One of 16 sheets that contain tellurium is wanted whose minimum direct gap is 1.75 eV within 0.04 eV. The minimum direct gap comes from r2SCAN+D3(BJ) runs in the unnamed plane-wave code, one crystal per run. The mean nearest-neighbour distance of each candidate is known from earlier calculations:

| candidate | form | mean nearest-neighbour distance (Å) |
|---|---|---|
| Bi2TeSe2 | single layer | 2.9379 |
| Ga3In3Te4Se2 | 2 layers | 2.6112 |
| As2Te3 | single layer | 2.6940 |
| ThTe2I2 | 2 layers | 2.9929 |
| WMoTe4 | 2 layers | 2.7195 |
| Mo5Te2Se8 | single layer | 2.5481 |
| GeSbTe3 | single layer | 2.6531 |
| Bi2Sb2Te5Se | 2 layers | 3.0248 |
| CdMoTeO6 | single layer | 1.8598 |
| BiSb5Te9 | 2 layers | 3.0251 |
| Sb4Te3Se2S | 3 layers | 2.8802 |
| MoTeS | single layer | 2.5202 |
| GaInTe2 | 3 layers | 2.6832 |
| SiBiTe3 | 3 layers | 2.6059 |
| ScBiTe3 | single layer | 2.9611 |
| SiTe2 | 2 layers | 2.5150 |

The mean nearest-neighbour distance serves as a guide here, since earlier results for sheets that contain tellurium show that a larger mean nearest-neighbour distance mostly comes with a smaller minimum direct gap.

The first candidate is GaInTe2, with a minimum direct gap of 1.06 eV. Below the target. Next is SiTe2, whose mean nearest-neighbour distance is smaller at 2.5150 Å, with a result of 1.63 eV. Since that is too low, CdMoTeO6, with a smaller mean nearest-neighbour distance of 1.8598 Å, is next. Result: 3.71 eV. The search for the target of 1.75 eV ends without a result. Based on the results and the guiding rule, the mean nearest-neighbour distance should be between 1.8598 Å and 2.5150 Å. None of the untried candidates has a value there. The best result was 1.63 eV, for SiTe2.